Which of 12 sheets that contain tin has a band gap of 1.99 eV, within 0.05 eV? The band gap is calculated with WC in SIESTA 5.4.2, one candidate at a time.

For each candidate, the mean nearest-neighbour distance is known from earlier work. The table collects these results.

<table>
<tr><th>candidate</th><th>mean nearest-neighbour distance (Å)</th></tr>
<tr><td>TiSnSe4</td><td>2.61</td></tr>
<tr><td>SnSe2</td><td>2.74</td></tr>
<tr><td>ZrTiSnS6</td><td>2.47</td></tr>
<tr><td>ZrSnSe4</td><td>2.71</td></tr>
<tr><td>ZrSn3S8</td><td>2.58</td></tr>
<tr><td>TiSn3S8</td><td>2.53</td></tr>
<tr><td>ZrHfSn2S8</td><td>2.54</td></tr>
<tr><td>PtSnTe4</td><td>2.76</td></tr>
<tr><td>PtSnSe4</td><td>2.57</td></tr>
<tr><td>PtSnS4</td><td>2.43</td></tr>
<tr><td>Pt2SnS6</td><td>2.42</td></tr>
<tr><td>Sn2SeS</td><td>2.66</td></tr>
</table>

For sheets that contain tin, a larger mean nearest-neighbour distance mostly goes with a smaller band gap. The search uses this trend to pick candidates.

For ZrHfSn2S8, the first candidate, the band gap is 1.20 eV. This is too low. So a crystal with a smaller mean nearest-neighbour distance is next: PtSnS4, with a mean nearest-neighbour distance of 2.43 Å. It gives 1.20 eV. Too low. The next candidate should have a smaller mean nearest-neighbour distance. Pt2SnS6, at 2.42 Å, gives 1.98 eV. This is the crystal that was looked for. The search took three runs.